We sought the crystal among 14 crystals that contain antimony whose density is 4.22 g/cm³, within 0.20 g/cm³. The density was calculated for one candidate at a time with PBE in GPAW. Each candidate is listed below with its known mean atomic mass.

```
candidate          mean atomic mass (u)
InAlSb2 (P3m1)                       96
Al2GaSbAs2 (P3m1)                    66
GaBSbAs (R3m)                        69
ScGeSbTe4 (I-4m2)                   107
Mg14InSb (P-6m2)                     36
PbSb (rock salt)                    164
SrZn2Sb2 (P-3m1)                     92
TaSbS5 (Pm)                          66
AuGe2SbTe5 (P3m1)                   122
Hg2SbBr (P3m1)                      151
AlGaBiSb (R3m)                      107
GaInBSb3 (Cm)                        93
Al3InSb4 (P-43m)                     85
Ti3Sb (Pm-3n)                        66
```

Among crystals that contain antimony, a higher mean atomic mass mostly goes with a higher density, according to earlier results. We use this to guide the search.

The first calculation, for Hg2SbBr, gave 7.65 g/cm³.

With the result above the target, we turned to Al3InSb4, whose mean atomic mass of 85 u is lower. It yielded 4.50 g/cm³.

A straight line through the last two results puts the target at a mean atomic mass of about 79 u. Of the remaining candidates, GaBSbAs comes nearest, at 69 u, and it gave 5.45 g/cm³.

The value for GaBSbAs moved away from the target, which the rule of thumb did not predict. Other factors besides the mean atomic mass are involved. To lower the result, the next candidate needed a lower mean atomic mass. Mg14InSb, with 36 u, gave 2.62 g/cm³.

Since the value was below the target, we chose a crystal with a higher mean atomic mass. The choice was Al2GaSbAs2, at 66 u, which gave 4.24 g/cm³.

It is therefore the crystal that was looked for. The search required five runs.